Target: volume per atom of SrCaCo2O4 (I4/mmm) equal to 12.965 Å³ within 0.020 Å³, varying biaxial strain in the (110) plane. Method MACE-MPA-0, code MACE. Only -0.75, 0, +0.75 and +1.5 % can be run, and nothing in between.

The initial calculation at 0 % gives 13.071 Å³. The value so far is too high. Since stretching a crystal usually gives it more volume, the next setting to try is -0.75 %, which gives 12.957 Å³. Within tolerance. The answer is -0.75 %, with 12.957 Å³ (two runs in total).